**Finding the pressure that gives Ga3In2As3P2 (Imm2) the density we want**

At which pressure does Ga3In2As3P2 (Imm2) reach a density of 5.325 g/cm³, within 0.010 g/cm³? We answer that by running LDA calculations in CP2K 2026.2. We can only run it at 0, 1, 2 and 4 GPa, so those are the settings to pick from.

Starting at 0 GPa, we get 5.187 g/cm³. The value so far is too low, and we know that pressure raises the density. That points us to 2 GPa, which gives 5.324 g/cm³. That lands inside the tolerance around the target of 5.325 g/cm³, so we stop.